The question here is which biaxial strain in the (110) plane brings the density of HgSnPb2Te4 (P4/mmm) to 7.645 g/cm³, with a tolerance of 0.030 g/cm³. The runs were done with PBEsol in the unnamed plane-wave code. Only the settings 0, +1.5, +3 and +4.5 % are available for runs.

Our first run is at +3 %. It yields 7.842 g/cm³. The value so far is too high. Since stretching a crystal usually lowers its density, the next run uses +4.5 %, which gives 7.665 g/cm³. The result lies within the tolerance, and the search is done after two runs.